Setting the surface energy of NbSiAs (P4/nmm) through the thickness of a film with (100) faces

The task is to find the thickness of a film with (100) faces at which NbSiAs (P4/nmm) has a surface energy of 2.12 J/m², within 0.01 J/m². I use PBEsol calculations in the unnamed code for it. The available runs cover 5.2, 7, 8.7 and 10.4 Å, with nothing in between.

Starting at 5.2 Å, I get a value of 2.19 J/m².

The first run was made at an extreme of the available settings, and the value obtained was too high. Only the settings on one side therefore remain, and 7 Å is taken next. It gives 2.12 J/m².

This lies within the tolerance, so I stop the search.